Here we search for one setting. What pressure brings the volume per atom of W3Si4Ge2 (Cm) to 13.97 Å³? We accept any result within 0.03 Å³. The runs use Quantum ESPRESSO 7.5 with PBE. Runs are possible at 0, 2, 4 and 8 GPa, and at no other setting.

We begin with a run at 0 GPa. It returns 14.25 Å³. We are too high at the moment. Recall that pressure lowers the volume per atom. This points us to 4 GPa, which gives 13.98 Å³. That meets the tolerance. No further runs are needed.